Finding the biaxial strain in the (001) plane that gives MnO2 (P4_2nm) a chosen in-plane stress

This section describes a search: at which biaxial strain in the (001) plane does the in-plane stress of MnO2 (P4_2nm) come to 3.6 GPa, within 0.7 GPa? The calculations were done with PBE, using VASP. For this question the available settings are -2, -1, +1 and +2 %. Intermediate values cannot be run.

A first run at -1 % yields -3.8 GPa.

The result so far is too low, and more stretching needs more tensile stress. On that basis the search continues with +2 %, which returns 6.9 GPa.

A linear estimate from the last two runs puts the target near +1.1 %. We run at +1 %, the closest setting available, and get 3.6 GPa.

The result lies within the tolerance, which completes the search after three runs.